### Finding the thickness of a film with (100) faces that sets the minimum direct gap of WO3 (P4/ncc)

Here the thickness of a film with (100) faces is varied until the minimum direct gap of WO3 (P4/ncc) lies within 0.08 eV of 1.45 eV. Every run uses PBE and the program VASP. The calculations can be carried out only at the following settings: 5.3, 8, 10.7 and 13.4 Å.

The opening run is made at 8 Å, and it returns 1.86 eV. This is too high, and a single run cannot tell us which way to go, so a second run is made at 10.7 Å. It gives 1.44 eV. The target is reached at 10.7 Å, where the value is 1.44 eV, after two runs.